### Selecting from arsenic-doped crystals a crystal with a chosen substitution energy

Here the search runs over 11 arsenic-doped crystals. The aim is a substitution energy of 3.778 eV, within 0.100 eV, and each candidate is calculated separately with r2SCAN in the unnamed code. Previous calculations provide the distance to the site's neighbours for all candidates. They are shown in the table that follows.

```
candidate    crystal structure                                                                defect  mean distance to neighbours (Å)
SiGeSn2                   P3m1                                            As-doped, cell of 32 atoms                           2.7082
CdHg2Se2S               Cmc2_1                                            As-doped, cell of 36 atoms                           2.5685
Si2Ge7Sn                   R3m                                            As-doped, cell of 30 atoms                           2.5219
Si3SnC4                   P3m1  As-doped, −1.5% biaxial strain in the (0001) plane, cell of 32 atoms                           2.2254
GaIn2Sb3                  Imm2                                            As-doped, cell of 30 atoms                           2.6139
Mg3Pb4Se4S3                R3m                                            As-doped, cell of 42 atoms                           2.8615
Y2Al3SiSn                   Cm                                            As-doped, cell of 28 atoms                           2.8872
ZnCu2GeS4               Pmn2_1                                            As-doped, cell of 32 atoms                           2.3545
ZrTiSi2Ge2                  C2                                            As-doped, cell of 36 atoms                           2.9886
Ti2CuSb3                 P-4m2                                            As-doped, cell of 24 atoms                           2.7291
AlIn5Sb2P4                P3m1                                            As-doped, cell of 36 atoms                           2.5985
```

Within arsenic-doped crystals, earlier results show a larger distance to the site's neighbours mostly paired with a lower substitution energy, and this is what guides the choice here.

The search starts with As-doped Si2Ge7Sn. Its substitution energy is 0.665 eV.

To bring the value up, we move to a smaller distance to the site's neighbours and take As-doped Si3SnC4, at 2.2254 Å. The calculation gives 3.808 eV.

This crystal satisfies the search, which ends here after two runs.